Locating the share of Cd replaced by Zn that yields the required density in CdCN2 (R-3m)

The density of CdCN2 (R-3m) is calculated at several values of share of Cd replaced by Zn with PBEsol in the unnamed plane-wave code, until it reaches 4.9 g/cm³ to within 0.1 g/cm³. Runs can be carried out at 0, 33.3, 66.7 and 100 %, and nowhere in between.

Starting at 100 %, the result is 4.2 g/cm³. With the first result too low at an end of the range, only one side of the settings was left to try. Setting 33.3 % came next and yielded 4.7 g/cm³.

The last two runs, joined by a straight line, reach the target at approximately 7 %. The next run is therefore at 0 %, which gives 4.9 g/cm³. As this is within the tolerance around the target, the search ends.